The mean nearest-neighbour distance of MoSiC2 (P-4m2) is to be brought to 1.965 Å, with a tolerance of 0.001 Å, by varying the biaxial strain in the (001) plane. All values are obtained from PBE calculations in GPAW 26.7.0. Only a limited set of settings is available for the calculations, namely 0, +1, +2 and +3 %.

A first run is made at 0 %, and a value of 1.949 Å is obtained. The next setting is fixed by the observation that stretching a crystal usually moves its atoms apart. As the present value is too low, the run is made at +1 %. It gives 1.957 Å. From a linear estimate based on the last two results, the target should be reached near +2.0 %. The run is therefore made at +2 %, the closest setting available, and 1.965 Å is obtained. The result agrees with the target within the tolerance, so the search is stopped after three runs.

All runs described above are listed below in the order in which they were carried out.

```
strain (%)	mean nearest-neighbour distance (Å)
0	1.949
1	1.957
2	1.965
```